**Among crystals that contain aluminium: a crystal with a specified minimum direct gap**

Target: a minimum direct gap of 0.767 eV, within 0.100 eV, among 12 crystals that contain aluminium. Each candidate is calculated in turn using PBEsol in GPAW. Earlier calculations give the following volume per atom for each candidate.

```
candidate    structure  volume per atom (Å³)
YAlSe3             R32                 24.17
Al2SbP           P-4m2                 24.49
LaYAl2O6         Fm-3m                 10.42
Sc2Al2InN5        Immm                 10.45
ScZn2Al3O8        R-3m                 10.07
ScAlIn2N4         P2/m                 11.17
Al4SbAs3          Amm2                 24.44
LiAlS2            P3m1                 19.66
SrAl2SnO6        I-42m                 10.37
LuAlGa2O6           R3                 10.31
Al2Se3              Cc                 24.54
Al2GaIn2As5       Imm2                 24.85
```

In crystals that contain aluminium, as earlier results show, a smaller minimum direct gap mostly accompanies a larger volume per atom. The search uses this as a guide. The first candidate is SrAl2SnO6, with a minimum direct gap of 0.963 eV. That is too high. The next candidate has a larger volume per atom: ScAlIn2N4 (11.17 Å³), which gives 1.504 eV. Against the rule of thumb, ScAlIn2N4 lands further from the target. The volume per atom alone does not decide the outcome, and the search goes on. As the value is above the target, LiAlS2 is chosen next for its larger volume per atom of 19.66 Å³. It yields 1.427 eV. As the value is above the target, YAlSe3 is chosen next for its larger volume per atom of 24.17 Å³. It yields 1.167 eV. Too high, so the search moves to a larger volume per atom and takes Al2GaIn2As5, with 24.85 Å³. The result is 0.529 eV. That is too low. The next candidate has a smaller volume per atom: Al4SbAs3 (24.44 Å³), which gives 0.731 eV. The search ends with this crystal, which meets the target after six runs.